The change in volume per atom of cadmium-doped crystals and the search for a match

The search covers 10 cadmium-doped crystals. The goal is a change in volume per atom of −0.57 %, within 0.10 %. One by one, candidates get a MACE-MPA-0+D3(BJ) calculation in MACE.

The distance to the site's neighbours of every candidate is already known from earlier calculations. Here they are.

```
candidate    crystal structure                                                              defect  mean distance to neighbours (Å)
GaIn3Se2S2                P3m1  Cd-doped, −3% biaxial strain in the (0001) plane, cell of 32 atoms                            2.647
GaIn3O6                     R3                                          Cd-doped, cell of 40 atoms                            2.277
ScGaN2                    R-3m                                          Cd-doped, cell of 28 atoms                            2.318
ScAlGaN3                  P3m1                                          Cd-doped, cell of 36 atoms                            2.224
GaInAs2                    R3m                                          Cd-doped, cell of 28 atoms                            2.606
GaIn3Te2Se2               P3m1                                          Cd-doped, cell of 32 atoms                            2.817
AlIn5P6                     Pm                                          Cd-doped, cell of 24 atoms                            2.547
PbBi2Sb2Te7               P3m1                                          Cd-doped, cell of 36 atoms                            3.066
Cs2AgBiBr6               Fm-3m                                          Cd-doped, cell of 40 atoms                            2.797
In3AgP2Se2               P-4m2                                          Cd-doped, cell of 32 atoms                            2.567
```

Earlier results for cadmium-doped crystals show a pattern. Those with a larger distance to the site's neighbours mostly have a smaller change in volume per atom. This guides the choice of the next candidate.

We start with Cd-doped GaIn3Se2S2. The result is 0.32 %. That is too high. So the next crystal should have a larger distance to the site's neighbours. We pick Cd-doped GaIn3Te2Se2, with 2.817 Å. It gives −0.17 %. To bring the value down, we need a larger distance to the site's neighbours. Cd-doped PbBi2Sb2Te7 has 3.066 Å and gives −0.62 %. With −0.62 %, Cd-doped PbBi2Sb2Te7 is close enough. The search ends here.